# Pressure as a control on the lattice parameter a of WMo3N4 (P6_3mc)

Using r2SCAN in VASP, we look for the pressure that brings the lattice parameter a of WMo3N4 (P6_3mc) to 5.7197 Å, within 0.0020 Å. Runs are available at 0, 2.5, 5 and 7.5 GPa and at no other setting, so the answer must be one of these.

At 0 GPa, our first run yields 5.7358 Å. The value so far is too high. Since pressure usually shortens the lattice parameters, we move to 2.5 GPa, which gives 5.7199 Å. This result meets the target within the tolerance, and the search ends.